## The band gap of Zn3GeO4 (R3m) as a function of biaxial strain in the (0001) plane

In this example, runs with rev-vdW-DF2 in Quantum ESPRESSO are made at different settings of biaxial strain in the (0001) plane until the band gap of Zn3GeO4 (R3m) lies within 0.01 eV of 0.30 eV. For this question, the available settings are -1, -0.5, 0, +0.5 and +1 % only.

At −0.5 %, the starting point, the result is 0.26 eV. The result falls short of the target, but from one run alone the direction of change is unknown. A second run at −1 % gives 0.30 eV. Since this value is within the tolerance, no further run is needed. In total, the search took two runs.